Crystals that contain germanium with a prescribed longitudinal speed of sound

The question is which of 11 crystals that contain germanium has a longitudinal speed of sound of 8.28 km/s, within 0.08 km/s. The longitudinal speed of sound is calculated with PBEsol in VASP 6.6.1, one candidate at a time.

The mean atomic mass of each candidate is already known and is listed below.

\begin{tabular}{lr}
\hline
candidate & mean atomic mass (u) \\
\hline
ZnGeN2 (R-3m) & 42 \\
Hf2SiGeO8 (I-4m2) & 49 \\
CoGe (P2\_13) & 66 \\
MoGe (WC type) & 84 \\
WMoSiGe (P3m1) & 95 \\
HfSi2GeO8 (Pmmm) & 36 \\
ZrHfSiGeO8 (I-4m2) & 42 \\
ZrGe2SnO8 (Cmmm) & 40 \\
Hf2GeSnO8 (Immm) & 56 \\
ScTaGe2O8 (I-4m2) & 42 \\
NaGe3 (Cu3Au type) & 60 \\
\hline
\end{tabular}

For crystals that contain germanium, earlier results show that a higher mean atomic mass mostly goes with a lower longitudinal speed of sound, and this guides the choice.

The search starts with MoGe, which gives 6.02 km/s. This result is too low, so a crystal with a lower mean atomic mass is taken next: Hf2SiGeO8, with a mean atomic mass of 49 u. It gives 7.01 km/s. The result is too low, which points to a lower mean atomic mass. The next candidate is therefore HfSi2GeO8, with a mean atomic mass of 36 u, and it gives 8.26 km/s. With this value inside the tolerance, the search is complete after three runs.